Screening crystals of four elements for a target minimum direct gap

Target: a minimum direct gap of 4.583 eV, within 0.100 eV, among 11 crystals of four elements. Candidates are run one by one with PBE in GPAW.

The mean atomic mass of each candidate is already known:

| candidate | mean atomic mass (u) |
|---|---|
| Cs3La3Si2I4 (Cc) | 114.94 |
| Y2ScAlO6 (P4/mmm) | 34.57 |
| Sc4InB2N7 (Cm) | 29.59 |
| SrCaPt3O8 (R3m) | 64.69 |
| Na2LiGaAs2 (Cmce) | 45.41 |
| RbAlSiO4 (P6_3) | 29.22 |
| ScSnSe2I (I-4m2) | 89.70 |
| SrHf2PbO6 (Pmm2) | 74.78 |
| Al2InSbAs2 (I-4m2) | 73.40 |
| Mg2ZrGeO6 (R3) | 30.85 |
| V3GeTe5Se (Fmm2) | 94.24 |

Guide for crystals of four elements, from earlier results: a higher mean atomic mass mostly comes with a smaller minimum direct gap. Calculated first, ScSnSe2I has a minimum direct gap of 0.691 eV. Below the target. A lower mean atomic mass is tried with RbAlSiO4 (29.22 u), which gives 4.609 eV. RbAlSiO4 meets the target with 4.609 eV, after two runs.